# Finding the thickness of a film with (0001) faces that gives CdSnO3 (R-3) the wanted band gap

At which thickness of a film with (0001) faces does the band gap of CdSnO3 (R-3) reach 1.314 eV, within 0.030 eV? We answer this with calculations using PBEsol in VASP. Only the settings 5, 10, 15 and 20 Å can be used for the runs, so we have to pick from this list.

The first run, at 10 Å, gives 1.634 eV.

Since the value is too high and we do not yet know which way to go, we add a run at 20 Å, which gives 1.302 eV.

That is close enough to the target of 1.314 eV, so the search stops here after two runs.